Find the biaxial strain in the (10-10) plane that brings the mean nearest-neighbour distance of SiC (wurtzite) to 1.8773 Å within 0.0004 Å. Calculations use Vashishta in LAMMPS. The runs are restricted to -1.5, -0.75, 0, +0.75 and +1.5 %, and no other settings are available.

Run 1 at 0 %: 1.8762 Å. The value so far is too low. Since stretching a crystal usually moves its atoms apart, the next setting to try is +0.75 %, which gives 1.8772 Å. This is within the tolerance of the target, so the search ends here.